Target: a minimum direct gap of 0.87 eV, within 0.02 eV, for SnSe2 (CdI2 type). Setting varied: biaxial strain in the (0001) plane. Method: LDA in FLEUR. The geometries used here were relaxed with PBE+D3(BJ) in an earlier step. No setting other than -1.5, -1, -0.5 and 0 % can be run.

The search starts at -1.5 %, which gives 0.98 eV.

The opening run, at an extreme setting, gave too high a value. That leaves settings on a single side. Next is -0.5 %, with a result of 0.74 eV.

The linear estimate from the last two runs is about -1.04 %. The closest setting available is -1 %, which gives 0.86 eV.

The result lies close enough to 0.87 eV, within the tolerance, and the search is complete.